Ge3SnSe2S2 (Imm2): pressure needed for a chosen lattice parameter c

This search looks for the pressure that brings the lattice parameter c of Ge3SnSe2S2 (Imm2) to 11.3956 Å, within 0.0200 Å, using PBE in VASP. The settings open to us are limited to 0, 0.5, 1 and 2 GPa.

First run at 0.5 GPa gives 11.5815 Å. Pressure usually shortens the lattice parameters. With the current value too high, that points to 1 GPa, which gives 11.4018 Å. This is within the tolerance, so the search ends.